### Selecting from crystals that contain indium by density

Of 16 crystals that contain indium, which reaches a density of 6.635 g/cm³ (tolerance 0.100 g/cm³)? Each candidate is calculated in turn with PBE in the unnamed plane-wave code.

Each candidate's mean atomic mass is already available:

| candidate | structure | mean atomic mass (u) |
|---|---|---|
| GaIn | P4/mmm | 92.27 |
| InP | Cmmm | 72.90 |
| In2Te2O | P6/mmm | 100.17 |
| In6As | P4/nmm | 109.12 |
| CaInH3 | P6_3/mmc | 31.58 |
| InCdS2O | P4/mmm | 61.47 |
| InBSe2 | P4/mmm | 70.89 |
| InAs | Fd-3m | 94.87 |
| In2O3 | Pm-3m | 55.53 |
| In3BiSb2 | P3m1 | 132.83 |
| In3As | Im-3m | 104.85 |
| In3Sb | I4/mmm | 116.55 |
| In3SbTe2 | P-3m1 | 120.24 |
| In3Bi2 | P-3m1 | 152.48 |
| InSe2 | cubic Laves | 90.92 |
| In3AuPt | P4mm | 147.30 |

The choice of candidate relies on earlier results for crystals that contain indium, in which a higher mean atomic mass mostly came with a higher density.

1. Starting with InAs, the density comes out as 6.952 g/cm³.
2. Since the value is above the target, InSe2 follows, with its lower mean atomic mass of 90.92 u. It gives 5.939 g/cm³.
3. A higher mean atomic mass should raise the result. Candidate GaIn (92.27 u) gives 6.540 g/cm³.

The target was 6.635 g/cm³, and this crystal meets it. Search stopped after three runs.